# Finding the biaxial strain in the (001) plane that gives Ga3AlN4 (Pm) a chosen band gap

The question for Ga3AlN4 (Pm) is at which biaxial strain in the (001) plane its band gap reaches 3.913 eV, within 0.010 eV. We answer it with HSE06@PBE calculations in GPAW 26.7.0. These calculations start from structures relaxed with PBEsol, not with the method used for the properties themselves. The calculations can only be run at the following settings: -3, -2, -1 and 0 %.

We start at -3 % and obtain 3.966 eV. Since the first run, made at the end of the range, gave a value that was too high, every setting that could lower it lies on the same side. We take -1 % next and find 3.835 eV. The linear estimate from the last two runs is about -2.2 %. The nearest available setting is -2 %, and there the value is 3.910 eV. Since this lies within the tolerance, no further runs are needed. In total the search took three runs.